A search was made for the share of In replaced by Al that brought the transverse speed of sound of InN (zinc blende) to 2.534 km/s, within 0.200 km/s, using calculations with MACE-MPA-0 in MACE 0.3.16. The calculations were restricted to 0, 25, 50, 75 and 100 %, and no other settings were available.

The first run, at 75 %, gave 4.726 km/s. Being too high, the result called for a second run, since one run alone did not indicate the direction. At 25 %, the value was 3.088 km/s. The last two results, joined by a straight line, pointed to roughly 8 %. Since 0 % was the nearest available setting, the run was made there, giving 2.666 km/s. The value was within the tolerance, so the search concluded after three runs.